Goal: find the strain along [001] under uniaxial stress that gives Ta2WMo2 (Fmmm) a uniaxial stress of 2.45 GPa, to within 0.40 GPa. Each run is an EAM calculation in LAMMPS. The search is limited to -1.6, -0.8, +0.8 and +1.6 %. Runs at other settings are not possible.

A first calculation at −1.6 % returns −4.43 GPa.

The current value is too low, and more stretching needs more tensile stress. We therefore try +0.8 % and get 2.23 GPa. That matches 2.45 GPa within the tolerance, and the search is done.